We have been determining, by calculation with MACE-MPA-0 in MACE, which strain along [110] under uniaxial stress gives ZrHfO4 (P-4m2) a volume per atom of 11.587 Å³ to within 0.010 Å³. The set of settings we were able to run comprises -1.6, -0.8, 0, +0.8 and +1.6 % and nothing else.

A first run at 0 % yielded 11.535 Å³.

Since stretching a crystal usually gives it more volume, and the value found so far was too low, the search shifted to +1.6 %, where the result was 11.651 Å³.

A straight line through the last two runs reaches the target at about +0.72 %. The nearest available setting is +0.8 %, and the run there gave 11.592 Å³.

This lies within the tolerance, so the search ended here after three runs.